Tuning the density of TaN (P-62m) through the strain along [0001] under uniaxial stress

The aim is to find the strain along [0001] under uniaxial stress at which the density of TaN (P-62m) reaches 14.46 g/cm³, within 0.01 g/cm³. Calculations with PBEsol in VASP are used to answer this. Runs can be performed at -1.6, -0.8, 0, +0.8 and +1.6 %, and at no settings in between.

Starting from 0 %, the first result is 14.40 g/cm³. At this point the result is too low. It is known that stretching a crystal usually lowers its density. This points the search toward -0.8 %, where the value is 14.46 g/cm³. This meets the target of 14.46 g/cm³ within the tolerance, so the search stops after two runs.